Searching among films that contain titanium for a target density of states near the Fermi level

This part of the report searches 8 films that contain titanium for one with a density of states near the Fermi level of 0.29 states/eV per atom, within 0.04 states/eV per atom, and the density of states near the Fermi level of each candidate is calculated in turn with r2SCAN in the unnamed code.

From earlier calculations, the mean nearest-neighbour distance is available for every candidate, as shown in the following table.

| candidate | crystal structure | film | mean nearest-neighbour distance (Å) |
|---|---|---|---|
| TiTaNb2C4(110) | P4mm | 6.6 Å | 2.1357 |
| Ti2FeCo(110) | – | 8 Å, Co at the surface | 2.4605 |
| Ti4AlRu5(101) | P4/mmm | 8.9 Å | 2.4912 |
| TiMo3C2N2(11-20) | P-3m1 | 7.1 Å | 2.0687 |
| Ti3Ta2Mo5(010) | – | 12 Å, Ta at the surface | 2.6804 |
| MgTi(110) | CsCl type | 14.1 Å | 2.8392 |
| TiVGe4(110) | F222 | 8.5 Å | 2.5291 |
| Ti4GaAg(10-10) | – | 8 Å, Ag at the surface | 2.5760 |

For films that contain titanium, earlier results indicate that a larger mean nearest-neighbour distance usually goes together with a higher density of states near the Fermi level. This helped in deciding which candidate to try.

Starting with TiVGe4(110), the density of states near the Fermi level comes out as 0.43 states/eV per atom. This is too high, so the next candidate should have a smaller mean nearest-neighbour distance: Ti2FeCo(110), with a mean nearest-neighbour distance of 2.4605 Å, which gives 0.50 states/eV per atom. Against the rule of thumb, Ti2FeCo(110) moved the result further from the target, which shows that the mean nearest-neighbour distance alone does not decide the outcome, and the search goes on. Since the result is too high, I chose a crystal with a smaller mean nearest-neighbour distance next, namely TiTaNb2C4(110) (2.1357 Å), and it gives 0.28 states/eV per atom. This value is sufficiently close to the target, so this crystal is the one the search was aiming for.